Strain along [100] under uniaxial stress as a control parameter for the mean nearest-neighbour distance of Ni2Pd2SiGe3 (Pm)

This section determines which strain along [100] under uniaxial stress brings the mean nearest-neighbour distance of Ni2Pd2SiGe3 (Pm) to 2.383 Å within 0.001 Å, using r2SCAN in the unnamed code. Calculations are available only at -1.5, 0, +1.5 and +3 %.

The search starts at 0 %, where the result is 2.379 Å. So far the value is too low. It is known that stretching a crystal usually moves its atoms apart. The next run accordingly used +3 % and obtained 2.387 Å. From a linear estimate through the last two points, the target lies at about +1.5 %. The next run therefore uses +1.5 % and gives 2.383 Å. This lies within the tolerance, and the search ends after three runs.